### Tuning the lattice parameter a of BaSrHfTiO6 (F-43m) by pressure

At which pressure does the lattice parameter a of BaSrHfTiO6 (F-43m) reach 8.01 Å, within 0.01 Å? This is answered here by calculations with PBEsol in GPAW. For reference, the available settings are 0, 5, 10, 15 and 20 GPa, and no others.

A first run is made at 20 GPa. The result is 7.84 Å. The current value is too low. From physics, pressure usually shortens the lattice parameters, so the search steps to 10 GPa. This gives 7.94 Å. The last two points define a straight line that meets the target at about 3.0 GPa. At 5 GPa, the closest available setting, the value is 8.01 Å. The result meets the target within the tolerance, which ends the search after three runs.